We want the mean nearest-neighbour distance of C (R-3m) at 1.4085 Å, within 0.0020 Å. Calculations with rev-vdW-DF2 in VASP tell us which biaxial strain in the (0001) plane achieves this. Here the calculation accepts only a few settings, namely -3, -2, -1 and 0 %.

We begin at 0 %, which gives 1.4234 Å. The last value is too high, and stretching a crystal usually moves its atoms apart. So we step to −2 %, where the calculation returns 1.3949 Å. We fit a straight line to the last two runs and read off about −1.0 %. The run at −1 %, nearest to that, gives 1.4092 Å. The result matches 1.4085 Å within the tolerance, which ends the search.